## Screening crystals that contain oxygen for a wanted band gap

Among 12 crystals that contain oxygen, which one has a band gap of 3.68 eV, within 0.10 eV? We calculate the band gap one candidate at a time with MS2 in VASP. The earlier calculations give us the formation energy of every candidate, as the table shows:

| candidate | structure | formation energy (eV/atom) |
|---|---|---|
| NbWO4 | I-4m2 | -2.1485 |
| HfO2 | fluorite | -3.6490 |
| LiTa2AgO6 | R3 | -2.4200 |
| TiO2 | fluorite | -3.0254 |
| ZrO2 | fluorite | -3.6119 |
| SrCaSn2O6 | P4/mmm | -2.3820 |
| Cs2Y2S3O | Pm | -2.1649 |
| TaSbO5 | P2/m | -2.1827 |
| HfPbO3 | P4mm | -2.7045 |
| Y2VAsO8 | I-4m2 | -2.8665 |
| KLaZrTiO6 | I-4 | -3.2906 |
| NbAlO4 | P-4m2 | -2.7015 |

Earlier results for crystals that contain oxygen show that a higher formation energy mostly goes with a smaller band gap, and we use that to pick the next candidate.

First up is TaSbO5, which gives 1.26 eV. We're below the target, so we pick ZrO2, whose formation energy of -3.6119 eV/atom is lower. That gives 3.68 eV. This is the one we wanted, and the search ends after two runs.